The question was which pressure gave HfO2 (P4_2/nmc) a change in volume per atom of -1.3 %, within 0.2 %. It was answered with calculations using PBE in VASP 6.6.1. The set of settings at which runs could be made was restricted to 2.5, 5, 7.5 and 10 GPa.

A first calculation was made at 10 GPa. The result was -4.9 %.

The first run sat at one end of the range of settings and fell short of the target. With settings left on one side only, 7.5 GPa was chosen next. It gave -3.8 %.

A linear estimate from the last two runs put the target at about 1.8 GPa, so the next run was made at the nearest available setting, 2.5 GPa. It gave -1.4 %.

This value was accepted as within the tolerance, which ended the search.